# TiNbCrN3 (P3m1): biaxial strain in the (11-20) plane required for a target in-plane stress

The task is to find the biaxial strain in the (11-20) plane that brings the in-plane stress of TiNbCrN3 (P3m1) to 4.167 GPa, within 0.900 GPa, with PET-OMat-S calculations in UPET. No settings other than -2, -1, +1 and +2 % were accessible to the calculations.

The search starts at -2 %, which gives -9.822 GPa. The result is too low, and because more stretching needs more tensile stress, the search moves to -1 %, where the value is -4.577 GPa. A straight line through the last two runs reaches the target at about +0.7 %. The nearest available setting, +1 %, gives 3.955 GPa. The search thus ends after three runs, the target of 4.167 GPa being met within the tolerance.